We look for the pressure at which Al3Pt2 (P-3m1) has a lattice parameter a of 4.192 Å. A result within 0.006 Å of this counts as a match. All runs use WC in SIESTA 5.4.2. It helps to know from the start that runs are possible only at 0, 5, 10 and 15 GPa and at no setting in between.

We begin at 15 GPa. This first run gives 4.116 Å. At this point the result is too low. Here a basic fact helps us: pressure usually shortens the lattice parameters. Following it, we choose 10 GPa for the next run and obtain 4.150 Å. The last two runs define a straight line, and that line reaches the target near 3.8 GPa. The closest setting on offer is 5 GPa. It gives 4.190 Å. That result lies within the tolerance, and we can stop here. The search took three runs.